### Matching a target band gap within a set of crystals that contain scandium

To find a crystal with a band gap of 3.924 eV (tolerance 0.100 eV) among 10 crystals that contain scandium, we calculated candidates individually with PBE in VASP. The formation energy of each candidate, known from earlier calculations, is listed in the following table.

| candidate | formation energy (eV/atom) |
|---|---|
| Sc3GaC (Pm-3m) | -0.697 |
| KScBr4 (Cmmm) | -1.789 |
| ScAlGaBiO6 (R3) | -2.314 |
| ScAuPb2 (Heusler) | -0.062 |
| LuScTa2O8 (Imm2) | -3.212 |
| YSc2N3 (P-3m1) | -1.809 |
| LaScTa2O8 (P2) | -3.188 |
| NaScBi2Sb2 (Amm2) | -0.305 |
| ScAlAs2 (I4_1/amd) | -0.693 |
| Y3Sc4InN8 (Pm) | -1.516 |

Among crystals that contain scandium, a higher formation energy has mostly gone with a smaller band gap in earlier results. The search was guided by this relation.

Starting with ScAuPb2, we obtain a band gap of 0.000 eV. Next, LaScTa2O8 was chosen for its lower formation energy of -3.188 eV/atom, since the previous value was too low. It yields 3.928 eV. Since its value matches the target of 3.924 eV within the tolerance, this crystal is the one that was looked for.